## Finding the share of Al replaced by Ga that gives AlAs (zinc blende) the lattice parameter a I want

The question is at which share of Al replaced by Ga the lattice parameter a of AlAs (zinc blende) reaches 5.7482 Å, within 0.0008 Å, and PBE calculations in VASP are used to find it. The choice is restricted to 0, 25, 50, 75 and 100 %, since those are the only settings at which runs can be made.

The first run, at 0 %, gives 5.7326 Å. The first run used the setting at the very end of the range, and its result was too low, so the search continued with the settings on the only side left, beginning with 25 %. It gave 5.7369 Å. Drawing a straight line through the two most recent points puts the target near 91 %, so the next run is at 100 %, the closest setting available, and it yields 5.7478 Å. This is close enough to the target of 5.7482 Å, and the search ends after three runs.